### Target ionisation energy among films with (11-20) faces

Among 11 films with (11-20) faces, one with an ionisation energy of 4.5 eV (tolerance 0.1 eV) is sought. Each candidate is calculated in turn with PBE in GPAW. Structures: relaxed with PBEsol before these calculations.

Band gap for each candidate, from earlier calculations:

```
candidate            crystal structure                   film  band gap (eV)
PtTeSe(11-20)                     P3m1                  3.9 Å            0.3
AlGaO3(11-20)                      R3c                  7.3 Å            2.2
Al2SbP(11-20)                      R3m                 10.3 Å            0.4
CdHgSeS(11-20)                     R3m                  8.5 Å            1.1
GaIn2N3(11-20)                    P3m1                  3.4 Å            1.4
Zn5Si5C5S3O2(11-20)                  –  8 Å, O at the surface            0.5
SnPbSeS(11-20)                     R3m                  8.4 Å            0.9
Al2InAsP2(11-20)                  P3m1                  8.0 Å            1.2
Al2InAs3(11-20)                   P3m1                  6.2 Å            0.4
ScTlSe2(11-20)                    R-3m                  7.8 Å            1.3
ZnSiP2(11-20)                      R3m                  7.5 Å            0.5
```

Among films with (11-20) faces, a larger band gap has mostly gone with a higher ionisation energy in earlier results, and the choice follows this. ScTlSe2(11-20) comes first and yields 4.7 eV. Above the target, so a smaller band gap is needed: Al2InAsP2(11-20), at 1.2 eV, gives 5.4 eV. The result for Al2InAsP2(11-20) moved away from the target, against the rule of thumb, so band gap is not all that counts. The search continues. To come down, the search turns to a smaller band gap: Zn5Si5C5S3O2(11-20) (band gap 0.5 eV) yields 4.5 eV. So this crystal is the one sought.